For SiGe8C7 (P3m1), the pressure is varied until the volume per atom lies within 0.02 Å³ of 13.52 Å³. The volume per atom at each setting is calculated with r2SCAN+rVV10 in VASP 6.6.1. Runs are available only at 0, 0.5, 1, 1.5 and 2 GPa.

A first calculation at 0 GPa yields 13.63 Å³. The last result is too high. Given that pressure lowers the volume per atom, the search continues with 0.5 GPa. The result there is 13.51 Å³. The value falls inside the tolerance, and the search ends here. Between the runs, the interpolated setting for exactly 13.52 Å³ is about 0.458 GPa.